Matching a target effective hole mass across single layers

For 13 single layers, r2SCAN calculations in VASP determine the effective hole mass one crystal at a time until one matches 0.383 mₑ within 0.040 mₑ. Before these calculations, we relax all crystal structures with PBE+D3(BJ). The following table lists the band gap for each candidate, taken from earlier calculations.

| candidate | band gap (eV) |
|---|---|
| ZrSe2 | 0.7 |
| WS2 | 2.0 |
| HfIN | 1.2 |
| HfSn2S6 | 1.4 |
| Hf3Se2S4 | 1.2 |
| TeO2 | 2.9 |
| ZrNCl | 2.2 |
| HfS2 | 1.6 |
| SiPbCS | 0.8 |
| MoSe2 | 1.7 |
| GaB3AsN3 | 0.7 |
| MgIn2Se4 | 1.3 |
| WMoSe2S2 | 1.8 |

This trend holds for single layers in earlier results: as the band gap gets larger, the effective hole mass mostly gets larger. It guides which candidate comes next.

1. We start with TeO2, whose effective hole mass comes out as 0.690 mₑ.
2. That is too high, so the next candidate has a smaller band gap: WS2, at 2.0 eV. It gives 0.409 mₑ.

This crystal meets the target, and the search ends.